We want to know the thickness of a film with (001) faces at which CsCl (rock salt) has a minimum direct gap of 4.624 eV, to within 0.004 eV. The runs below were done with PBE in VASP 6.6.1. Results can be looked up for the settings 3.5, 7.1, 10.6 and 14.2 Å, but not for any intermediate setting.

The search begins with a run at 7.1 Å. The result is 4.610 eV.

Too low. Since one point says nothing about the direction, we make a second run at 3.5 Å, which gives 4.353 eV.

Wrong direction. The next run is on the other side, at 10.6 Å, and gives 4.612 eV.

We are closer but not yet there, so the next run goes further, to 14.2 Å, and gives 4.622 eV.

This is within the tolerance, so the search stops here.